For In2HgSe4 (I-4), we want a density of 5.719 g/cm³ (within 0.008 g/cm³) and ask which biaxial strain in the (001) plane gives it. Calculations with PBE in VASP were used to find out. The runs were limited to -1.5, -0.75, 0, +0.75 and +1.5 %, so no other settings were available to us.

The run at 0 % comes out at 5.795 g/cm³.

So far the value is too high. We know that stretching a crystal usually lowers its density, so the next step was +0.75 %, which gave 5.753 g/cm³.

A straight line through the last two runs reaches the target at about +1.36 %. The nearest setting we can use is +1.5 %, and it gives 5.715 g/cm³.

That lies within the tolerance of the target, so no more runs are needed.